Finding the strain along [001] under uniaxial stress that gives TiSnPb2O6 (Fm-3m) the wanted volume per atom

The task is to find the strain along [001] under uniaxial stress that brings the volume per atom of TiSnPb2O6 (Fm-3m) to 13.430 Å³, within 0.007 Å³, using CHGNet 0.3.0 in the chgnet package. Before guessing, remember that the setting can only be 0, +1, +2 and +3 %, because those are the runs we are able to do.

Our first run is at +2 %, and it returns 13.379 Å³.
So far the result is too low. We know that stretching a crystal usually gives it more volume. That points us to +3 %, which comes out at 13.432 Å³.
So we are within the tolerance of the target and can stop here.